### Ge3Sn2C3 (P3m1): finding the pressure that gives a chosen mean nearest-neighbour distance

At which pressure does the mean nearest-neighbour distance of Ge3Sn2C3 (P3m1) come to 2.0498 Å, within 0.0010 Å? I answered this with rev-vdW-DF2 calculations in Quantum ESPRESSO. The available settings are 0, 2, 4 and 6 GPa. No runs are possible between or beyond these values.

The search began at 6 GPa, with a result of 2.0321 Å. The value so far is too low. Since pressure usually brings the atoms closer together, I moved to 2 GPa, which gave 2.0494 Å. Since this lies within the tolerance, no further runs were needed. The search took two runs in total.